A maximum zone-centre phonon frequency without LO shift of 400.95 cm⁻¹, within 0.60 cm⁻¹, was sought for GeS2 (I-42d) by varying the biaxial strain in the (110) plane. All runs were performed with r2SCAN in the unnamed plane-wave code. The settings available for the runs are limited to -1.2, 0, +1.2 and +2.4 %.

A first run was made at 0 % and gave 403.67 cm⁻¹. As the value was too high and the direction of change was not yet known, a second run was made at +2.4 %. It gave 397.37 cm⁻¹. According to a straight line through the two latest results, the target lies at about +1.0 %. At +1.2 %, the nearest possible setting, 400.75 cm⁻¹ was obtained. With this, the target was reached to within the tolerance after three runs in total.

The calculations described above are collected in the table that follows, in the order in which they were made.

| strain (%) | max. phonon at Γ, no LO shift (cm⁻¹) |
|---|---|
| 0 | 403.67 |
| 2.4 | 397.37 |
| 1.2 | 400.75 |